### Selecting one of the crystals of space group P1 by its band gap

Which of 12 crystals of space group P1 has a band gap of 1.9 eV, within 0.1 eV? The band gap is calculated for one candidate at a time with PW91 in GPAW. The geometries come from an earlier relaxation with PBE. The mean atomic mass of each candidate is already known:

```
candidate      mean atomic mass (u)
Al3Ga2InN6                       35
ZrHf2SnSe8                      100
Sr4Hf4Pb4BiAs                   156
Si2GeSnO8                        31
Mg3ZnGe2Sn2N8                    40
MgZn3Ge2Sn2N8                    45
ZrHfTi2S8                        52
Al4Sb2AsP                        57
ScAlBr5Cl                        63
Al3GaIn2N6                       39
Pd4BiAs2PBr4                     95
Li2CuWMoO8                       37
```

Earlier results on crystals of space group P1 give a trend. Where the mean atomic mass is higher, the band gap is mostly smaller. The choice of candidate follows it.

The search starts with Al4Sb2AsP. The result is 0.8 eV.

This is below the target. A candidate with a lower mean atomic mass is needed, and Si2GeSnO8 (31 u) is chosen. It gives 3.1 eV.

A straight line through the last two results reaches the target at a mean atomic mass near 45 u. The closest candidate still left is MgZn3Ge2Sn2N8 (45 u), which gives 1.0 eV.

Joining the last two results with a straight line gives a target mean atomic mass of about 39 u. Next is Al3GaIn2N6, the closest left at 39 u. It gives 1.9 eV.

This crystal matches the target. The search ends after four runs.